Out of 16 crystals of space group Immm that contain platinum, the goal is one with a volume per atom of 12.718 Å³, within 0.200 Å³. Candidates are calculated one after another with MACE-MPA-0 in MACE.

The mean atomic mass is already known for every candidate, as listed below.

```
candidate,mean atomic mass (u)
MnFeNi5Pt,75
CoPt2Si6,69
Cu4Pt,90
CoNi5Pt2,93
Li2PtO2,48
Pd3Pt2,142
PtRu2,132
Nb2PtSi2,87
Fe3Pt2,112
Co2PtSi6,53
PtRh2,134
NbPt2,161
Pt2W,191
Cu2Pt,107
Pt2Ir,194
Pt2RhIrO8,68
```

What helps in picking candidates is that, for crystals of space group Immm that contain platinum, earlier results mostly pair a higher mean atomic mass with a larger volume per atom.

The first candidate is Cu2Pt, and its volume per atom comes out at 13.331 Å³.

Too high. A lower mean atomic mass should help, so Cu4Pt is next, with a mean atomic mass of 90 u, and it gives 12.819 Å³.

So this crystal is the one, found after two runs.